Crystals that contain silicon: looking for a chosen density

The aim is to find, among 15 crystals that contain silicon, one whose density is 12.60 g/cm³ to within 0.30 g/cm³. Each candidate is calculated in turn with PBE, using VASP 6.6.1.

For every candidate, the mean atomic mass is known in advance. Here they are:

```
candidate  structure  mean atomic mass (u)
Ru2ReSi      Heusler                104.11
SiGeS4O12        P-1                 23.39
Si3Sn4C           Pm                 71.39
Co8Si3Ge5         R3                 57.43
VPtSiGe           Pm                 86.68
ZrHfSi2O8         P2                 37.82
SiGe            C2/c                 50.36
Si3As4         I-43d                 54.85
HfSiO4         P-4m2                 45.10
SiPbC2         P-4m2                 64.83
ZrSi2         I4/mmm                 49.13
Si7Pb          I-42m                 50.47
TiSiGe          C2/c                 49.53
Pt3SiGe         Cmcm                137.19
Si2Bi2O       I4/mmm                 98.03
```

For crystals that contain silicon, earlier calculations suggest that the mean atomic mass and the density tend to rise together: a higher mean atomic mass mostly means a higher density. That guides which candidate to try.

1. We start with TiSiGe, which gives a density of 5.43 g/cm³.
2. Too low a value calls for a higher mean atomic mass. The candidate Ru2ReSi, with 104.11 u, is calculated next and gives 12.43 g/cm³.

With that, the crystal we were after is found, after two runs.